## Searching films with (001) faces for a target ionisation energy

We search 14 films with (001) faces for an ionisation energy of 4.6 eV, within 0.1 eV, calculating one candidate at a time with PBEsol in VASP 6.6.1. Known from earlier work, the mean nearest-neighbour distance of each candidate is shown below.

```
candidate      crystal structure                   film  mean nearest-neighbour distance (Å)
PtSb2(001)                  Pa-3                 12.9 Å                                2.626
Na3PS4(001)                I-43m                  6.9 Å                                2.333
NaIO4(001)                I4_1/a                  5.9 Å                                1.895
AlGaInN3(001)               P2_1                 14.7 Å                                1.917
BaO2(001)                 I4/mmm                 10.3 Å                                1.875
Zr3S2O4(001)                   –  8 Å, S at the surface                                2.139
YNbO4(001)                  P2/c                 10.5 Å                                1.940
Mg2ZnO3(001)                Immm                  4.5 Å                                2.075
HfO2(001)               I4_1/amd                 13.1 Å                                2.049
SiGeN2O(001)                P2_1                 19.2 Å                                1.700
K3SbS4(001)                I-43m                 19.2 Å                                2.648
Al2O3(001)                  C2/m                 21.9 Å                                1.778
BiPO4(001)                  Cmcm                 14.4 Å                                1.678
KBrO4(001)                I4_1/a                  9.8 Å                                1.834
```

Among films with (001) faces, a larger mean nearest-neighbour distance has mostly gone with a lower ionisation energy in earlier results, and the search uses this.

For KBrO4(001), calculated first, the result is 7.6 eV. Too high. The next candidate should have a larger mean nearest-neighbour distance, so we take PtSb2(001) (2.626 Å). Its result is 4.6 eV. The search stops here, since this crystal meets the requirement. It took two runs.